# Search over biaxial strain in the (001) plane for a target density of BaNbO3 (cubic perovskite)

Calculations with PBEsol in Quantum ESPRESSO 7.5 were used to find the biaxial strain in the (001) plane giving BaNbO3 (cubic perovskite) a density of 6.96 g/cm³, within 0.02 g/cm³. Only the settings -3, -2, -1 and 0 % were available for the runs.

The search began at 0 %, which gave 6.81 g/cm³. So far the value had been too low. It is known that stretching a crystal usually lowers its density. On that basis −2 % was chosen next, and it gave 7.00 g/cm³. The runs at −2 % and 0 % lay on either side of the target, so −1 % came next, with 6.90 g/cm³. The search stopped here with no setting inside the tolerance. The target, 6.96 g/cm³, lay between the results of the adjacent settings −2 % and −1 %, and neither was within the tolerance. Of the two, −2 % was closer, with 7.00 g/cm³. A straight line between the results met the target at about −1.6 %.